The aim is to find the share of Se replaced by S at which Ge3SnSe4 (Pm) has a density of 4.608 g/cm³, within 0.060 g/cm³. Each run is a rev-vdW-DF2 calculation in VASP 6.6.1. The available settings are 0, 12.5, 50, 87.5 and 100 %, and no others can be run.

At 50 %, the first value is 5.040 g/cm³.
The result is too high, but a single run does not show the direction. The next run, at 12.5 %, gives 5.432 g/cm³.
A linear estimate from the last two runs points to about 91 %. The closest setting on offer is 87.5 %. It gives 4.589 g/cm³.
This is within the tolerance. The search is complete.